# Which of the crystals that contain magnesium reaches the wanted band gap

This section describes a search among 14 crystals that contain magnesium for a band gap of 3.648 eV, within a tolerance of 0.200 eV. Each candidate was calculated in turn with HSE06 as implemented in VASP. All structures were taken from an earlier relaxation with PBEsol. Before the search, the mean atomic mass of each candidate was already available. It is listed below.

```
candidate,mean atomic mass (u)
Mg3ZnO4 (P4/mmm),25
Mg5Cd3S8 (P222),45
MgPbTeSe (R3m),110
MgZnAsF (P-6m2),46
MgZn2Cd2O5 (Cm),46
MgOsO3 (R-3),53
Mg2SiGeO6 (R3),25
Li2MgSb (P6_3/mmc),40
Ca2Mg2CdO5 (Immm),32
MgAuAs (P6_3mc),99
MgCd3Te4 (Pm),109
Mg2BiCl (R3m),73
Mg3ZnSi2O8 (R-3m),23
MgScS2I (I-4m2),52
```

The choice is guided by earlier results for crystals that contain magnesium: those with a higher mean atomic mass mostly have a smaller band gap.

For the first candidate, MgZnAsF, the calculation yields a band gap of 0.795 eV. The value lies below the target. A crystal with a lower mean atomic mass is therefore next: Mg3ZnSi2O8, whose mean atomic mass is 23 u. It gives 5.614 eV. From the last two results, a straight line suggests a mean atomic mass of about 32 u. The nearest candidate still available is Ca2Mg2CdO5, with 32 u, and its result is 3.624 eV. This crystal satisfies the target of 3.648 eV, which ends the search.